## Determination of the share of Ag replaced by Li that yields a prescribed lattice parameter c in AgHF2 (R-3m)

For AgHF2 (R-3m), the share of Ag replaced by Li giving a lattice parameter c of 13.635 Å within 0.050 Å is searched for, using PBEsol as implemented in VASP. The settings considered here are restricted to 0, 25, 50, 75 and 100 %.

At 75 %, a value of 13.235 Å is obtained.

The value is too low. To determine which way the setting should be changed, a further run is performed at 50 %, which gives 13.363 Å.

Since the target was approached but not reached, the setting is moved further, to 0 %, resulting in 14.076 Å.

A linear estimate from the last two runs places the target near 31 %. The closest setting available is 25 %, and it yields 13.632 Å.

The target is thus reached within the tolerance, and the search was completed after four runs.